For WMoN2 (P3m1), we want to find the biaxial strain in the (10-10) plane at which the in-plane stress comes to -7.3 GPa, within 0.8 GPa. We answer this with calculations using PBE in the unnamed code. Before we look for an answer, keep in mind that calculations can only be run at a fixed set of settings, namely -1, -0.5, +0.5 and +1 %.

As a starting point we choose -0.5 %, and the calculation gives -3.8 GPa. Let us use what we know from physics. The current value is too high, and more stretching needs more tensile stress. That points us toward -1 %, and the calculation gives -7.8 GPa. We have reached -7.3 GPa within the tolerance, and the search ends here. Interpolation between the calculated points puts the exact value of -7.3 GPa at about -0.938 %.